This search runs through 14 crystals of three elements to find a transverse speed of sound of 0.997 km/s, allowing 0.100 km/s. Calculations with LDA in SIESTA are done for one crystal at a time.

Earlier calculations give the mean nearest-neighbour distance for every candidate. The values are as follows.

| candidate | mean nearest-neighbour distance (Å) |
|---|---|
| SrGeO3 (cubic perovskite) | 2.0543 |
| Mg2CdBi2 (P-3m1) | 2.9636 |
| NaLi2Pb (Heusler) | 2.9582 |
| GaAgTe2 (I-42d) | 2.6466 |
| GaInN2 (P-4m2) | 2.0054 |
| Li2InPb (Heusler) | 2.9304 |
| SrHfO3 (cubic perovskite) | 2.1993 |
| ZnNiPt2 (C2/m) | 2.6020 |
| Mg2PBr (R3m) | 2.4896 |
| BaSr3F8 (Pm-3m) | 2.4850 |
| CaSn3Te4 (Pm-3m) | 3.1381 |
| InAgO (P4/mmm) | 2.2707 |
| MgHgSe2 (P-4m2) | 2.5768 |
| HfTiB2 (P2_1/m) | 2.1138 |

Among crystals of three elements, a larger mean nearest-neighbour distance has mostly gone with a lower transverse speed of sound in earlier results. The choice of candidates follows this.

1. The first candidate is ZnNiPt2. Its transverse speed of sound comes out as 2.371 km/s.
2. The value lies above the target. Next comes Mg2CdBi2, which has a larger mean nearest-neighbour distance, namely 2.9636 Å, and gives 1.022 km/s.

The result matches the target of 0.997 km/s within the tolerance. This crystal is the one looked for.